### Exercise: the biaxial strain in the (001) plane that gives TiMo3N4 (P2/m) a chosen density

The density of TiMo3N4 (P2/m) is to reach 8.151 g/cm³, within 0.010 g/cm³, by a suitable choice of biaxial strain in the (001) plane. Calculations with SevenNet-l3i5 in SevenNet 0.13.0 find it. Only the settings -0.8, 0, +0.8 and +1.6 % can be used for runs.

We begin at 0 % and obtain 8.060 g/cm³. Because stretching a crystal usually lowers its density, a result that is too low calls for -0.8 % next. It gives 8.154 g/cm³. This lies within the tolerance, so the search ends after two runs. To hit 8.151 g/cm³ exactly, interpolation between the runs suggests about -0.774 %.